The search covers 9 crystals that contain niobium. Goal: a formation energy of −0.501 eV/atom, within 0.050 eV/atom. Each candidate is run separately with PBEsol in Quantum ESPRESSO. Known from earlier calculations, the mean nearest-neighbour distance values of the candidates are as follows.

| candidate | structure | mean nearest-neighbour distance (Å) |
|---|---|---|
| NbMo | Imm2 | 2.728 |
| HfNb4N5 | Immm | 2.181 |
| TiNbAl2 | Heusler | 2.752 |
| ZrTi2NbGe4 | Pmmm | 2.641 |
| KLiTaNbO6 | R3 | 1.990 |
| TaNb3N4 | P-6m2 | 2.206 |
| NbRhSi | half-Heusler | 2.531 |
| NbPdSi | Pnma | 2.495 |
| Nb2CN | Pmmn | 2.182 |

The choice rests on earlier results for crystals that contain niobium. There, the formation energy is mostly higher where the mean nearest-neighbour distance is larger. A first run on KLiTaNbO6 returns a formation energy of −2.647 eV/atom. Below target, so NbMo is chosen for its larger mean nearest-neighbour distance of 2.728 Å. It yields −0.102 eV/atom. Linear estimate from the last two results: a mean nearest-neighbour distance near 2.612 Å. Of the remaining candidates, ZrTi2NbGe4, at 2.641 Å, comes nearest. Result: −0.508 eV/atom. That matches −0.501 eV/atom within the tolerance, so this is the crystal.